We search 14 films with (11-20) faces for an ionisation energy of 5.06 eV, within 0.08 eV, calculating one candidate at a time with PBEsol in the unnamed code.

The table lists the band gap of every candidate, taken from earlier calculations.

| candidate | crystal structure | film | band gap (eV) |
|---|---|---|---|
| Al3InSb3As(11-20) | R3m | 4.3 Å | 0.8 |
| Cd3SeS2(11-20) | P-3m1 | 3.9 Å | 1.0 |
| MgZnCd2S4(11-20) | P3m1 | 10.0 Å | 2.1 |
| GaInTe2(11-20) | R-3m | 4.2 Å | 0.4 |
| ZnSnSbAs(11-20) | R3m | 4.3 Å | 0.6 |
| Sr2ScBiO6(11-20) | R-3 | 5.8 Å | 1.4 |
| SrCuAs(11-20) | P6_3/mmc | 6.3 Å | 0.2 |
| LiAlO2(11-20) | R-3m | 14.0 Å | 3.6 |
| Al2GaAs2P(11-20) | P3m1 | 7.9 Å | 1.1 |
| Si3Ge(11-20) | R3m | 3.9 Å, H-capped | 2.0 |
| GaIn2Sb3(11-20) | P3m1 | 4.5 Å | 1.0 |
| Zn2CdSe2S(11-20) | P3m1 | 10.1 Å | 1.7 |
| Ge2Sn(11-20) | P3m1 | 8.5 Å, H-capped | 0.7 |
| YScInN3(11-20) | P3m1 | 6.6 Å | 0.9 |

Within films with (11-20) faces, earlier results link a larger band gap to a higher ionisation energy in most cases. This points the search to the next candidate. We begin with ZnSnSbAs(11-20). Its ionisation energy comes out as 4.89 eV. Since the value falls short of the target, Al3InSb3As(11-20) follows, with a larger band gap of 0.8 eV. It yields 4.29 eV. For Al3InSb3As(11-20) the value went the wrong way, although the rule of thumb suggested otherwise. The band gap alone does not decide the outcome. To raise the result, we choose Si3Ge(11-20), whose band gap of 2.0 eV is larger. The calculation gives 5.02 eV. The search stops here, since this crystal meets the requirement. It took three runs.